Solution: the share of Sc replaced by Sb needed for a given lattice parameter a of Sc2Te3 (single layer)

At which share of Sc replaced by Sb does the lattice parameter a of Sc2Te3 (single layer) reach 4.16 Å, within 0.02 Å? Calculations with PET-OMAD-S in UPET 0.3.1 answer this. The available settings are 0, 25, 62.5, 75 and 100 %, and no other values can be run.

Starting at 75 %, we obtain 4.21 Å. The value lies above the target, but from one run we cannot tell which way to move. A run at 100 % gives 4.26 Å. A linear estimate based on the last two runs gives about 50 %. Running at the nearest setting, 62.5 %, yields 4.19 Å. The direction was right, the step too short. A run at 25 %, further in the same direction, gives 4.11 Å. The search ends without a match. The results for 25 % and 62.5 %, which sit next to each other among the available settings, lie on either side of 4.16 Å, and neither is within the tolerance. The best of them is 62.5 % with 4.19 Å. A straight line between them meets the target near 48 %.